## Searching among crystals of space group R3c that contain oxygen for a given band gap

The task is to find which of 8 crystals of space group R3c that contain oxygen has a band gap of 6.9 eV, within 0.1 eV. The band gap is calculated with B3LYP in VASP 6.6.1, one candidate at a time. The geometry of each crystal comes from an earlier relaxation with PBEsol, which is a different method from the one used here. The mean atomic mass is already known for all candidates. It is listed in the following table.

| candidate | mean atomic mass (u) |
|---|---|
| HfCdO3 | 68 |
| ScGaO3 | 33 |
| AlInO3 | 38 |
| CdTiO3 | 42 |
| AlGaO3 | 29 |
| ScAlO3 | 24 |
| ZnSnO3 | 46 |
| ZrCdO3 | 50 |

The choice is guided by what earlier results show for crystals of space group R3c that contain oxygen: a higher mean atomic mass usually comes with a smaller band gap. The first candidate is ZrCdO3, whose band gap comes out as 4.7 eV. Since the value is too low, the next candidate is AlGaO3, with a lower mean atomic mass of 29 u. Its result is 6.1 eV. This is too low, so the next candidate should have a lower mean atomic mass: ScAlO3, with a mean atomic mass of 24 u. It gives 6.9 eV. This crystal is therefore the one we were looking for.